Finding the strain along [111] under uniaxial stress that gives ZnTe (zinc blende) its wanted lattice thermal conductivity at 300 K

The task: find the strain along [111] under uniaxial stress that gives ZnTe (zinc blende) a lattice thermal conductivity at 300 K of 16.90 W/(m K), within 0.10 W/(m K). We use r2SCAN in the unnamed code. The available runs use 0, +0.5, +1 and +1.5 %, and nothing lies in between.

A first run at +0.5 % returns 19.18 W/(m K).

This is too high, and a single run does not show which way to go. A second run at +1 % gives 18.04 W/(m K).

A straight line through the last two runs reaches the target at about +1.50 %. The nearest available setting is +1.5 %, and it gives 16.92 W/(m K).

With this value inside the tolerance, no further run is needed.